Search over pressure for a target mean nearest-neighbour distance of GeSe (rock salt)

Wanted is the pressure at which the mean nearest-neighbour distance of GeSe (rock salt) comes to 2.724 Å, give or take 0.003 Å. The answer comes from calculations with PBEsol in ABINIT. Results can be obtained at 0, 1.5, 3, 4.5 and 6 GPa only.

The first run is at 0 GPa and gives 2.780 Å. So far the value is too high. It is known that pressure usually brings the atoms closer together. This points to 1.5 GPa as the next setting. The result is 2.761 Å. A linear estimate from the last two runs puts the target at about 4.4 GPa. The closest setting on offer is 4.5 GPa. It gives 2.726 Å. The result is close enough to the target. No further runs are needed.